Question: at which strain along [100] under uniaxial stress does the uniaxial stress of NiPd2IrGe2 (P-4m2) reach -2.01 GPa, within 0.20 GPa? Calculations with PBEsol in GPAW 26.7.0 answer it. Runs are possible only at -2.4, -1.2, +1.2 and +2.4 %.

The first run, at +2.4 %, gives 2.50 GPa. Because more stretching needs more tensile stress, a value that is too high calls for a step toward +1.2 %. That run yields 1.20 GPa. A linear estimate places the target at about -1.8 %. Since -1.2 % is the nearest available setting, the next run uses it and gives -1.11 GPa. A straight line through the last two results puts the target at roughly -2.1 %. At -2.4 %, the nearest setting available, the value is -2.11 GPa. The run at -2.4 % gives -2.11 GPa, close enough to -2.01 GPa. That ends the search after four runs.